### Matching a required band gap within a set of crystals of space group P4mm that contain oxygen

The aim is to identify, among 8 crystals of space group P4mm that contain oxygen, a crystal whose band gap is 2.08 eV to within 0.08 eV. Candidates are calculated one after another with rVV10 using VASP 6.6.1. The geometries used here were obtained from an earlier relaxation with r2SCAN.

For every candidate, the mean atomic mass is available in advance, as shown here.

| candidate | mean atomic mass (u) |
|---|---|
| SrZrO3 | 45.4 |
| PbZrO3 | 69.3 |
| LaAg2SbSe2O2 | 83.3 |
| LaAg2BiSe2O2 | 94.2 |
| LaInAg2Se2O2 | 82.4 |
| ZrSnO3 | 51.6 |
| ZrGeO3 | 42.4 |
| CaTi2PbO6 | 43.9 |

The choice of candidate is guided by earlier results for crystals of space group P4mm that contain oxygen: where the mean atomic mass is higher, the band gap is mostly smaller. For SrZrO3, the first crystal calculated, the band gap is 3.41 eV. As the result exceeds the target, the next candidate should have a higher mean atomic mass. PbZrO3, with 69.3 u, yields 2.11 eV. The search therefore ends with this crystal, having required two runs in total.